## Determination of the biaxial strain in the (001) plane at which CoNi3Si2Ge2 (Pm) attains a target density

Target: a density of 7.270 g/cm³ (tolerance 0.005 g/cm³) for CoNi3Si2Ge2 (Pm), adjusted through the biaxial strain in the (001) plane. Method: PBEsol, the unnamed code. The computed settings are restricted to 0, +0.5, +1 and +1.5 %.

A first run was made at +1.5 %. It gives 7.235 g/cm³. The result is too low. The side of the next step is fixed by the fact that stretching a crystal usually lowers its density, and the run at +0.5 % gave 7.308 g/cm³. Drawing a straight line through the last two points places the target at about +1.02 %. The run at +1 %, the nearest available setting, gives 7.271 g/cm³. This meets the target within the tolerance, so the search terminates.